# Adjusting biaxial strain in the (001) plane to reach a target band gap for Zr3HfO8 (P1)

At which biaxial strain in the (001) plane does the band gap of Zr3HfO8 (P1) come to 4.061 eV within 0.020 eV? This was determined from a series of PBE calculations performed with Quantum ESPRESSO 7.5. Runs are available at -4.5, -3, -1.5 and 0 % and at no other settings.

The first run, at 0 %, gives 3.705 eV. Since the first run was made at an extreme setting and the value obtained was too low, the remaining settings all lie on one side. Of these, −3 % is the next, and it gives 3.990 eV. This moves towards the target but does not reach it. Continuing in the same direction to −4.5 % yields 4.054 eV. As this falls within the tolerance, the search stops, having taken three runs in total.